Goal of this workflow: among 11 crystals of four elements, find one whose formation energy is within 0.10 eV/atom of −2.69 eV/atom. The candidates are calculated one at a time in MACE at the MACE-MPA-0 level. For reference, the candidates and their mean nearest-neighbour distances from earlier calculations are:

| candidate | mean nearest-neighbour distance (Å) |
|---|---|
| Na2TaNbS6 (R3) | 2.4124 |
| CdCuPb2O4 (P4/mmm) | 2.1352 |
| InBSbAs (R3m) | 2.2747 |
| TiTaCu2Ag (I4mm) | 2.7088 |
| La4LuYO9 (Cm) | 2.3006 |
| TiTaWN3 (P-6) | 2.0567 |
| CuIr2P2I2 (F-43m) | 2.3923 |
| ZrHfSi2O8 (Imm2) | 1.8221 |
| CaNb2PbO6 (P4mm) | 2.1480 |
| RuSnPb2O6 (C2/m) | 2.1382 |
| CoNi2RuSi4 (Pm) | 2.3249 |

For crystals of four elements, earlier calculations suggest that mean nearest-neighbour distance and formation energy tend to rise together. The choice of the next candidate follows this trend.

First up is CuIr2P2I2. The calculation gives a formation energy of −0.14 eV/atom.

That is too high, so we move to a crystal with a smaller mean nearest-neighbour distance: ZrHfSi2O8, at 1.8221 Å. It gives −3.02 eV/atom.

We need to go up, so we try TiTaWN3, whose mean nearest-neighbour distance of 2.0567 Å is larger. The calculation gives −0.88 eV/atom.

Summary of the search: the results so far, together with the rule that steered it, place the wanted mean nearest-neighbour distance between 1.8221 Å and 2.0567 Å. None of the candidates left untried falls within those bounds, so the search ends with no match. The closest value came from ZrHfSi2O8, at −3.02 eV/atom.